The target was a lattice parameter a of 3.1470 Å, within 0.0500 Å, and the candidates were 11 crystals with the wurtzite structure. I calculated them one at a time with PBEsol+D3 in SIESTA. Each candidate's mean atomic mass was known in advance and is given here.

```json
[
  {"candidate": "AlP", "mean atomic mass (u)": 28.98},
  {"candidate": "CdSe", "mean atomic mass (u)": 95.69},
  {"candidate": "AlAs", "mean atomic mass (u)": 50.95},
  {"candidate": "GaN", "mean atomic mass (u)": 41.87},
  {"candidate": "BeTe", "mean atomic mass (u)": 68.31},
  {"candidate": "ZnO", "mean atomic mass (u)": 40.69},
  {"candidate": "ZnTe", "mean atomic mass (u)": 96.49},
  {"candidate": "GaAs", "mean atomic mass (u)": 72.32},
  {"candidate": "MgTe", "mean atomic mass (u)": 75.95},
  {"candidate": "AgI", "mean atomic mass (u)": 117.39},
  {"candidate": "AlN", "mean atomic mass (u)": 20.49}
]
```

Earlier results for crystals with the wurtzite structure showed that those with a higher mean atomic mass mostly had a larger lattice parameter a, so I used that to guide the choice.

The search began with BeTe, for which I got 3.9201 Å. The result was above the target, so the next candidate needed a lower mean atomic mass. I chose AlN (20.49 u), which gave 3.1062 Å. The result was within the tolerance, so the search among the crystals ended here after two runs.